### Finding the strain along [111] under uniaxial stress that gives TiAlMo6 (Pm-3) a target density

We look for the strain along [111] under uniaxial stress at which TiAlMo6 (Pm-3) has a density of 8.569 g/cm³, within 0.009 g/cm³, and run PET-OMat-S calculations in UPET 0.3.1 to find it. Runs exist only at the following settings: -3, -1.5, 0, +1.5 and +3 %.

The search begins at −1.5 %, which gives 8.668 g/cm³. Because the value is too high and stretching a crystal usually lowers its density, the search chooses +1.5 % next. That run returns 8.573 g/cm³. The target, 8.569 g/cm³, is reached within the tolerance, and the search stops.